# Matching a set volume per atom for TeI2 (rutile) by varying the pressure

To find the pressure giving TeI2 (rutile) a volume per atom of 39.9 Å³ (tolerance 0.3 Å³), a series of PBE+D3+SOC calculations was carried out in SIESTA 5.4.2. Calculations are available only at 0, 0.5, 1 and 2 GPa.

The search begins at 0 GPa, which gives 45.9 Å³. At this stage the result is too high. It is known that pressure lowers the volume per atom, so the search moved to 0.5 GPa, which gave 44.3 Å³.

A straight line through the last two runs reaches the target at about 1.87 GPa. The nearest available setting is 2 GPa, which gives 40.0 Å³. That is close enough to the target of 39.9 Å³, and the search stops after three runs.